I sought, among 13 crystals of space group R3m, a crystal with a minimum optical phonon frequency of 100.3 cm⁻¹ within 3.0 cm⁻¹. The minimum optical phonon frequency was computed with PET-OMat-S in UPET 0.3.1, one candidate at a time. The following table summarises the mean nearest-neighbour distance of each candidate, taken from calculations carried out earlier.

```
candidate     mean nearest-neighbour distance (Å)
Al2Ga3Sb2As3                               2.5286
Y3Sc3AlN7                                  2.2917
Hg5Te4Se                                   2.8320
Ge3Sn3C2                                   2.2847
Mg3Hg2Se3S2                                2.5611
Hg5Te2S3                                   2.6443
NbCu3Se3S                                  2.3802
MnAlSbS                                    2.4521
ZrTa2Nb2N5                                 2.2126
TiTaVC2                                    2.1168
FeAgSeO                                    2.3922
TaGeC2                                     2.0418
Ga4InAs5                                   2.5051
```

To choose among the candidates, I rely on a trend seen in earlier results for crystals of space group R3m: where the mean nearest-neighbour distance is larger, the minimum optical phonon frequency is mostly lower.

The search starts with MnAlSbS. Its minimum optical phonon frequency is 55.0 cm⁻¹.

As the value is too low, I went on to ZrTa2Nb2N5, whose mean nearest-neighbour distance of 2.2126 Å is smaller. The calculation gives 74.9 cm⁻¹.

This is too low, so I turned to a crystal with a smaller mean nearest-neighbour distance: TaGeC2, whose mean nearest-neighbour distance is 2.0418 Å. It gives 99.3 cm⁻¹.

With this, I have found the crystal sought. The search took three runs.